We search 10 sheets that contain titanium for one with an ionisation energy of 6.21 eV (to within 0.06 eV), calculating candidates one by one with PBE+D3(BJ) in GPAW 26.7.0. We start from the band gap of the candidates, as found in earlier calculations.

```
candidate,form,band gap (eV)
Hf4TiS10,single layer,0.65
ZrHfTiS6,2 layers,0.60
HfTiSe2S2,single layer,0.00
Ti2CO2,single layer,1.10
ZrHfTiSe6,single layer,0.00
Hf2TiSe6,single layer,0.00
TiNiCl6,single layer,1.35
TiWMoS6,single layer,0.33
TiSn2Se2S4,single layer,0.27
HfTiS4,2 layers,0.31
```

We are guided by a trend from earlier results for sheets that contain titanium: a larger band gap mostly comes with a higher ionisation energy. HfTiS4 comes first, and its ionisation energy is 6.01 eV. The value is too low, and ZrHfTiS6, having a larger band gap of 0.60 eV, is therefore examined. It gives 6.16 eV. This crystal fits the search, and no further candidates need to be checked.